Volume per atom of NaLi3H8N4 (C2) as a function of pressure

At which pressure does NaLi3H8N4 (C2) reach a volume per atom of 8.364 Å³, within 0.060 Å³? This is determined by calculations with r2SCAN in the unnamed plane-wave code. The permitted settings are 0, 1.5, 3 and 4.5 GPa. No other values can be requested.

The first run, at 0 GPa, gives 8.915 Å³. The current value is too high. Since pressure lowers the volume per atom, the next setting is 3 GPa, which gives 7.944 Å³. Fitting a straight line to the last two results puts the target near 1.7 GPa. The run at 1.5 GPa, the closest available setting, gives 8.349 Å³. This is within the tolerance, and the search ends.

The runs described above are listed below in the order in which they were made.

\begin{tabular}{lr}
\hline
pressure (GPa) & volume per atom (Å³) \\
\hline
0 & 8.915 \\
3 & 7.944 \\
1.5 & 8.349 \\
\hline
\end{tabular}